The density of Ba2ZrNbO6 (P4/mmm) depends on the biaxial strain in the (100) plane. The aim is a value of 6.474 g/cm³, within 0.030 g/cm³. The runs use PBEsol in CP2K 2026.2. Calculations are available only at -4.5, -3, -1.5 and 0 %.

The search starts at 0 %. The result is 6.414 g/cm³. A result that is too low calls for a change of setting. The change is chosen because stretching a crystal usually lowers its density. -1.5 % is taken next. It yields 6.552 g/cm³. The target is 6.474 g/cm³. It lies between the results of -1.5 % and 0 %, which are next to each other. Neither is close enough. The best available setting is 0 %, giving 6.414 g/cm³. Interpolating between the two gives about -0.7 %.